At which thickness of a film with (100) faces does the mean nearest-neighbour distance of SiO2 (rutile) reach 1.756 Å, within 0.001 Å? PBEsol calculations in GPAW answer this. No setting other than 6.3, 10.5, 14.7 and 18.9 Å can be run.

Starting at 18.9 Å, the value is 1.760 Å. An extreme setting was tried first and returned a value above the target. The search continues on the one side left, with 10.5 Å, which gives 1.749 Å. The target lies between the results at 10.5 Å and 18.9 Å, so the next run is at 14.7 Å. It gives 1.757 Å. The result lies close enough to 1.756 Å, within the tolerance, and the search is complete.

The table gives every run from this text, in order of execution.

```
thickness (Å)  mean nearest-neighbour distance (Å)
18.9                                         1.760
10.5                                         1.749
14.7                                         1.757
```